**Effect of pressure on the change in volume per atom of La2TiRuO6 (P4/mmm), with a target value in view**

At which pressure does the change in volume per atom of La2TiRuO6 (P4/mmm) reach -2.4 %, within 0.2 %? I answer this with r2SCAN calculations in the unnamed plane-wave code. Runs are available at 2, 4, 6 and 8 GPa and at no other settings.

At 4 GPa, the result is -1.9 %. The value is above the target. To find the direction, I run a second point at 6 GPa, which gives -2.7 %. The search ends without a match. Results for 4 GPa and 6 GPa, adjacent settings, fall on either side of -2.4 %, and both are outside the tolerance. 6 GPa comes closest at -2.7 %. Interpolating linearly between them, I estimate the target setting at about 5.2 GPa.